## Searching crystals that contain vanadium for a target Young's modulus

This search targets a Young's modulus of 51 GPa (within 10 GPa) among 11 crystals that contain vanadium. I calculate candidates one by one with PET-OMat-S in UPET 0.3.1. The table gives the volume per atom of every candidate, as obtained in earlier calculations.

| candidate | structure | volume per atom (Å³) |
|---|---|---|
| TaNb2VN4 | R3m | 10.56 |
| NbV4MoC6 | P-6m2 | 9.84 |
| VCo2Si6 | P-3m1 | 13.68 |
| Ti3VW2N6 | Amm2 | 9.64 |
| Hf2VC3 | Immm | 11.40 |
| VMnB8 | P2/m | 7.49 |
| VAu7 | Fm-3m | 17.74 |
| Hf2VCN2 | P3m1 | 11.00 |
| VWC2 | P3m1 | 12.23 |
| CsV2P2 | I4/mmm | 23.75 |
| HfV3O8 | P2/m | 10.93 |

Since earlier results for crystals that contain vanadium mostly pair a larger volume per atom with a lower Young's modulus, I use the volume per atom to pick which candidate to try.

1. For the first candidate, VMnB8, the calculation gives 523 GPa.
2. Too high. A crystal with a larger volume per atom comes next, namely VAu7 at 17.74 Å³, which gives 47 GPa.

VAu7 meets the target with 47 GPa, reached after two runs.